A minimum direct gap of 1.846 eV, with a tolerance of 0.100 eV, is to be found among 12 crystals that contain aluminium. Each candidate is calculated separately with mBJ in VASP. Structural relaxation was done separately with PBE, and the relaxed structures were used as input.

The known values of mean atomic mass for all candidates are given in the following table.

| candidate | structure | mean atomic mass (u) |
|---|---|---|
| AlB5N6 | R3 | 13.76 |
| TaAlO4 | I4_1md | 45.32 |
| ScAl2BiO6 | R3 | 40.39 |
| YAlN2 | P3m1 | 35.98 |
| GaAlP2 | P-4m2 | 39.66 |
| GaAlAs2 | P-4m2 | 61.64 |
| Ga3AlN4 | Cm | 36.52 |
| Li2AlGaGe2 | R3m | 42.64 |
| YAlGaN3 | P3m1 | 37.94 |
| CsAlH4 | Cmc2_1 | 27.32 |
| YScAlN3 | P3m1 | 33.81 |
| Al2GaIn3N6 | Cm | 46.02 |

The choice was guided by a trend seen in earlier results for crystals that contain aluminium: a higher mean atomic mass mostly comes with a smaller minimum direct gap.

1. A first calculation for AlB5N6 yields 7.155 eV.
2. To bring the result down, TaAlO4 was tried, having a higher mean atomic mass of 45.32 u. It gives 4.129 eV.
3. This is too high, so a crystal with a higher mean atomic mass is taken next: GaAlAs2, with a mean atomic mass of 61.64 u. It gives 1.761 eV.

This crystal is thus the one that was sought, found after three runs.